This entry records a search for the pressure that brings the density of Fe3NiN (Pm-3m) to 7.604 g/cm³, with a tolerance of 0.010 g/cm³. Each run uses MACE-MPA-0 in MACE. Results can only be obtained for 0, 1.5, 3, 4.5 and 6 GPa.

A first run at 0 GPa yields 7.579 g/cm³. At this stage the result is too low. It is known that pressure raises the density, so the search moved to 3 GPa, which gave 7.688 g/cm³. With the target between the values found at 0 GPa and 3 GPa, the next run is made at 1.5 GPa, giving 7.634 g/cm³. The search stops here with no setting inside the tolerance. Between the neighbouring settings 0 GPa and 1.5 GPa the result passes 7.604 g/cm³, and a straight line through the two results reaches it at roughly 0.7 GPa. The closest actual result is that of 0 GPa, 7.579 g/cm³.